Finding the biaxial strain in the (001) plane that gives Ge5Sn3 (Pm) a chosen volume per atom

At which biaxial strain in the (001) plane does the volume per atom of Ge5Sn3 (Pm) come to 27.501 Å³, within 0.040 Å³? The following runs with PET-OMAD-S in UPET settle this. Only the settings -0.5, 0, +0.5 and +1 % can be used for runs.

At +0.5 %, the first calculation gives 27.427 Å³.

So far the result is too low, and stretching a crystal usually gives it more volume. The search therefore moves to +1 %, on the side that corrects this, and obtains 27.617 Å³. The workflow stops here and reports that no setting reaches the target. The target of 27.501 Å³ lies between the results of the adjacent settings +0.5 % and +1 %, and neither is within the tolerance. Of the two, +0.5 % is closer, giving 27.427 Å³. A linear estimate between them suggests about +0.69 %.